For TiVCN (R3m), the strain along [1-100] under uniaxial stress is sought at which the transverse strain equals −0.49 % to within 0.05 %. The calculations employ PET-OMat-S and were run in UPET 0.3.1. It should be noted that results can be obtained only at -2, -1, +1 and +2 %.

The initial run was made at −2 % and produced 0.52 %. Because a crystal that is stretched in one direction usually shrinks across it, a value that is too high indicates which side of the range to pursue. The run at −1 % was chosen on that basis and yields 0.26 %.

On a straight-line estimate through the last two results, the target lies at about +1.9 %. The next run was therefore made at +2 %, the nearest possible setting, and gave −0.49 %. This lies within the tolerance of the target, and the search is concluded after three runs.